The task: find the biaxial strain in the (0001) plane at which InAgO2 (R-3m) has a strain normal to the plane of 0.3 %, give or take 0.1 %. Each trial is a PBEsol calculation run in SIESTA 5.4.2. Only the settings -1, -0.5, +0.5 and +1 % are open to us, so we work with these.

We start at +1 %. The result is -0.6 %. With the result too low, we use a piece of physics: a crystal that is stretched in a plane usually gets thinner across it. That puts the next setting at +0.5 %, and the calculation gives -0.3 %. A linear estimate from the last two runs puts the target at roughly -0.50 %. The nearest setting we can use is -0.5 %, which gives 0.3 %. The result falls within the tolerance, so the search is finished after three runs.